Goal: among 13 crystals that contain magnesium, find one whose band gap is 3.27 eV within 0.10 eV. Method: WC calculations in SIESTA 5.4.2, one candidate after another. The structures used here are not relaxed with the same method. They were relaxed earlier with r2SCAN. Below, the candidates are listed together with their mean atomic mass, which is known beforehand.

```
candidate            mean atomic mass (u)
MgZnSn2As4 (I-4)                       78
MgTiO3 (R-3)                           24
K2MgC2O6 (R-3m)                        20
Mg3ZnTe4 (Cmmm)                        81
Mg4TeSe3 (P3m1)                        58
MgScGaO4 (R3m)                         29
MgCdSn2O6 (R3)                         47
Mg5Te3Se2 (Cm)                         66
Mg3WO6 (R-3)                           35
Mg2Zn2Te3S (Pmm2)                      74
LaMgPO (R-3m)                          53
MgZn2CdSi2O8 (C2)                      32
Mg2Co3Cu3C2 (P-4m2)                    44
```

The choice is guided by earlier results for crystals that contain magnesium. In these, the crystals with a higher mean atomic mass mostly have a smaller band gap.

The first calculation is for MgZn2CdSi2O8 and gives 2.61 eV.

The result is below the target. The next choice is a crystal with a lower mean atomic mass: K2MgC2O6, at 20 u. It gives 4.00 eV.

Linear estimate: a mean atomic mass of about 26 u. Nearest candidate left: MgTiO3, with 24 u. Result: 3.56 eV.

From the last two results, a straight line points to a mean atomic mass near 27 u. MgScGaO4 is nearest among those left, with 29 u, and gives 3.21 eV.

The value is within the tolerance. This crystal is therefore the one sought, and the search ends after four runs.